The ionisation energy as a selection criterion for films with (10-10) faces

Out of 12 films with (10-10) faces we seek one whose ionisation energy is 5.12 eV to within 0.08 eV, computing the ionisation energy for one candidate at a time with r2SCAN in the unnamed plane-wave code.

Earlier calculations give the band gap for every candidate, as the following table shows.

| candidate | crystal structure | film | band gap (eV) |
|---|---|---|---|
| CsIBr2(10-10) | R-3m | 14.8 Å | 2.114 |
| Al2S3(10-10) | R-3c | 3.5 Å | 3.486 |
| AlP(10-10) | wurtzite | 16.7 Å | 2.149 |
| MgZn2Cd3O6(10-10) | P31m | 10.1 Å | 1.315 |
| Ge3Sn(10-10) | P-3m1 | 7.2 Å, H-capped | 0.842 |
| MoBiF6(10-10) | R-3 | 4.9 Å | 1.977 |
| Ge(10-10) | P6_3/mmc | 10.4 Å, H-capped | 0.979 |
| BN(10-10) | wurtzite | 6.6 Å | 4.862 |
| ZnHgS2(10-10) | P6_3mc | 6.8 Å | 1.292 |
| SiC(10-10) | wurtzite | 13.3 Å, H-capped | 2.990 |
| Mg2TeSe(10-10) | – | 7 Å, Se at the surface | 2.153 |
| H4NF(10-10) | P6_3mc | 3.8 Å | 6.455 |

For films with (10-10) faces, earlier results suggest that the band gap and the ionisation energy mostly rise together. Candidates with a larger band gap are therefore expected to have a higher ionisation energy.

Starting with BN(10-10), the calculated ionisation energy is 5.89 eV. The result lies above the target, which points to a smaller band gap. The next candidate is SiC(10-10), with 2.990 eV, and it gives 5.11 eV. The result matches the target of 5.12 eV within the tolerance, and this crystal is the one sought. The search ends after two runs.